The aim was to find, among 14 crystals of space group R3, a crystal whose Debye temperature equals 388 K to within 8 K. Each candidate was calculated in turn using SevenNet-l3i5+D3(BJ) in SevenNet. The candidates and their known mean atomic masses are listed in the table below.

```
candidate      mean atomic mass (u)
LaSc2AlO6                        35
Sc2GaInO6                        37
AlGaBi2O6                        61
Y3SbO6                           48
MgHf2CdO6                        59
AlIn3O6                          47
Y2AlGa3In2O12                    42
ScGaIn2O6                        44
Li4Ta3NbO12                      43
Y2ScInO6                         43
ScAlGa2O6                        31
Co4SiGe3                         60
Li4TaNb3O12                      34
HfZn2PbO6                        61
```

In previous work on crystals of space group R3, crystals with a higher mean atomic mass were found for the most part to have a lower Debye temperature. This observation informed the order in which candidates were examined.

We began with Y2ScInO6, for which the Debye temperature was calculated to be 473 K.

To lower the value, a candidate with a higher mean atomic mass was selected. MgHf2CdO6, with 59 u, gave 387 K.

This crystal thus satisfies the target of 388 K and concludes the search.